Selecting among crystals that contain zinc by density

To find which of 12 crystals that contain zinc reaches a density of 7.04 g/cm³ within 0.20 g/cm³, the candidates are calculated one after another with the unnamed plane-wave code at the PBEsol level. The following table records the mean atomic mass, already known for every candidate.

| candidate | mean atomic mass (u) |
|---|---|
| CaMg2ZnCd2S6 (Cm) | 48 |
| ZnHgSe2 (Pmn2_1) | 106 |
| ZnCu2GeSe4 (I-42m) | 73 |
| ZrZnN2 (P3m1) | 46 |
| Zn2HgTe2Se (P3m1) | 111 |
| Sr2Zn5Pt5 (Amm2) | 123 |
| BaZnPdSb2 (P4/nmm) | 111 |
| ZnNiO2 (P-4m2) | 39 |
| ZnAu2SnSe4 (I-42m) | 112 |
| ZnGaAu (P-62m) | 111 |
| Zn3CdTe4 (P-4m2) | 102 |
| ZnCdO2 (P-4m2) | 52 |

Earlier results for crystals that contain zinc point to a common trend: where the mean atomic mass is higher, the density is mostly higher as well. This relation guided the choice of candidates.

Beginning with CaMg2ZnCd2S6, one obtains a density of 3.32 g/cm³. The value lies below the target, which points to a candidate whose mean atomic mass is higher. For ZnHgSe2, with 106 u, the result is 6.94 g/cm³. The crystal thus satisfies the requirement, and the search concluded after two runs.